Among 10 crystals that contain niobium, we search for one with a formation energy of -2.75 eV/atom, within 0.06 eV/atom. Candidates are calculated one at a time with r2SCAN in VASP 6.6.1.

Each candidate's mean nearest-neighbour distance, as obtained in earlier calculations, is given in the table.

| candidate | structure | mean nearest-neighbour distance (Å) |
|---|---|---|
| NbV2CN2 | Pm | 1.966 |
| K3Nb3B2O12 | P-62m | 1.843 |
| TaNb2VN4 | Pmm2 | 2.172 |
| ZrTa2NbSi8 | Amm2 | 2.520 |
| Nb2BC | R-3m | 2.265 |
| HfTaNbN3 | P3m1 | 2.205 |
| NbInPt | half-Heusler | 2.702 |
| Ta10NbV | C2/m | 2.810 |
| ZrHfNb2N4 | Pmm2 | 2.232 |
| Ta2NbC3 | P-62m | 2.170 |

Earlier results for crystals that contain niobium show that those with a larger mean nearest-neighbour distance mostly have a higher formation energy, which guides the choice.

We start with ZrTa2NbSi8, which gives -0.38 eV/atom. Since the value exceeds the target, NbV2CN2 follows, with a smaller mean nearest-neighbour distance (1.966 Å) and a result of -0.90 eV/atom. The value is above the target. A candidate with a smaller mean nearest-neighbour distance, K3Nb3B2O12 at 1.843 Å, gives -2.79 eV/atom. The result meets the target of -2.75 eV/atom within tolerance, and the search ends with this crystal after three runs.